My goal was to find, among 9 films that contain antimony, one whose surface energy comes to 0.23 J/m² within 0.01 J/m². I ran PET-OMat-S calculations in UPET 0.3.1 for one candidate at a time. From earlier calculations, the mean nearest-neighbour distance of each candidate is already known:

| candidate | crystal structure | film | mean nearest-neighbour distance (Å) |
|---|---|---|---|
| Ga5Sb3As2(100) | Imm2 | 6.3 Å | 2.5646 |
| PdBiSb(010) | P-1 | 10.9 Å | 2.7691 |
| In3Sb2As(100) | I-4m2 | 9.2 Å | 2.7694 |
| CuAuSb(010) | Pmm2 | 6.3 Å | 2.6777 |
| Al3Ga2Sb2As3(11-20) | R3m | 6.2 Å | 2.5375 |
| KSb(010) | P2_1/c | 7.1 Å | 3.1605 |
| GaAlSb2(11-20) | R3m | 8.7 Å | 2.6818 |
| Al2In3Sb4As(11-20) | R3m | 8.9 Å | 2.6995 |
| InPd2Sb(100) | Pmn2_1 | 7.9 Å | 2.6631 |

From what we already know about films that contain antimony, a lower surface energy usually comes with a larger mean nearest-neighbour distance. That guided the next pick. I started with Al3Ga2Sb2As3(11-20), whose surface energy came out at 0.55 J/m². That was too high. I tried PdBiSb(010) next, with a mean nearest-neighbour distance of 2.7691 Å, which is larger, and found 0.28 J/m². A linear estimate from the two latest results gives a mean nearest-neighbour distance near 2.8120 Å. I picked In3Sb2As(100), whose mean nearest-neighbour distance of 2.7694 Å is closest, and found 0.37 J/m². With In3Sb2As(100) I ended up further from the target, which the rule of thumb didn't predict. Other factors besides mean nearest-neighbour distance must matter. I kept going. We need a lower value and turn to KSb(010), with a larger mean nearest-neighbour distance of 3.1605 Å. It returns 0.23 J/m². So this one fits, and I did not need to look further.